For MgAl2C2 (P-3m1), the aim was to find the share of C replaced by P at which the distance to the site's neighbours came to 2.4002 Å, to within 0.0040 Å. This was done by calculations with PBEsol, using VASP. Only the settings 0, 8.33, 16.67 and 25 % were open to calculation.

The search began at 16.67 %, where the value came out at 2.3868 Å.

As the result lay below the target and the direction was not yet known, a second run was made at 25 %. This gave 2.3978 Å. Since the value was within the tolerance, the search concluded, having required two runs in all.